# Setting the biaxial strain in the (0001) plane to reach a target volume per atom in Sc3AlIn2N6 (P3m1)

At which biaxial strain in the (0001) plane does the volume per atom of Sc3AlIn2N6 (P3m1) come to 11.04 Å³, within 0.02 Å³? We answered this with PBEsol calculations in VASP. Only -0.75, 0, +0.75 and +1.5 % are available as settings for the runs.

At 0 %, the result is 11.17 Å³.

The current result is too high. Because stretching a crystal usually gives it more volume, the search moved to -0.75 %, which gave 11.05 Å³.

The target was 11.04 Å³, and this result is within the tolerance. The search ended after two runs.